We search 15 crystals that contain sulfur for a density of 3.1 g/cm³, within 0.2 g/cm³. The calculations use PET-OMAD-S in UPET. One candidate is done at a time. For each candidate the mean atomic mass is available in advance:

| candidate | structure | mean atomic mass (u) |
|---|---|---|
| Zn3TeS2 | P3m1 | 65 |
| Zn4Te2SeS | R3m | 78 |
| Ca4SO3 | Pm-3m | 30 |
| SnPb4S5 | I4/mmm | 111 |
| MgZn2S3 | P3m1 | 42 |
| Zn4BeS5 | I-4m2 | 43 |
| Sn2Pb6SeS7 | Imm2 | 112 |
| Ba4TeS3 | Pm-3m | 97 |
| Al2GaAg3S6 | P31m | 53 |
| Mo2TeSO12 | I4mm | 34 |
| Zn8TeSe3S4 | Pm | 63 |
| Zn6Te5S | P31m | 89 |
| Ni3S2 | R32 | 48 |
| MgZn2HgS4 | Pm | 60 |
| ZrS2 | Fd-3m | 52 |

Among crystals that contain sulfur, earlier results link the two properties. When the mean atomic mass is higher, the density is mostly higher. The choice follows this.

The search begins with ZrS2, whose density is 3.8 g/cm³. Since the result is too high, the next candidate has a lower mean atomic mass. This is MgZn2S3, with 42 u. Its result: 3.4 g/cm³. From the last two results, a straight line gives a mean atomic mass of about 34 u. The candidate Mo2TeSO12, at 34 u, is nearest. It gives 3.8 g/cm³. The result for Mo2TeSO12 moved away from the target. This goes against the rule of thumb. So the mean atomic mass is not all that counts. The search goes on. Since the result is too high, the next candidate has a lower mean atomic mass. This is Ca4SO3, with 30 u. Its result: 3.1 g/cm³. This crystal matches the target 3.1 g/cm³. The search stops after four runs.